The aim is to find, among 8 crystals of space group P4/mmm that contain palladium, one with a Debye temperature of 331.73 K (tolerance 7.00 K). Each candidate is calculated in turn with PBEsol in GPAW. Each candidate already has a calculated mean nearest-neighbour distance from earlier work. These are the values:

| candidate | mean nearest-neighbour distance (Å) |
|---|---|
| MgPd | 2.7274 |
| TaPd | 2.7860 |
| FePd | 2.6501 |
| HgPd | 2.8367 |
| Hg2Pd | 2.7751 |
| ZnPd | 2.6281 |
| AgPd | 2.7812 |
| BaPdO2 | 2.2270 |

Earlier results for crystals of space group P4/mmm that contain palladium show that those with a larger mean nearest-neighbour distance mostly have a lower Debye temperature. That guides the choice here.

BaPdO2 first: 377.05 K.

Since the value is too high, a larger mean nearest-neighbour distance is needed. ZnPd, with 2.6281 Å, gives 329.95 K.

This crystal meets the target within the tolerance. Total: two runs.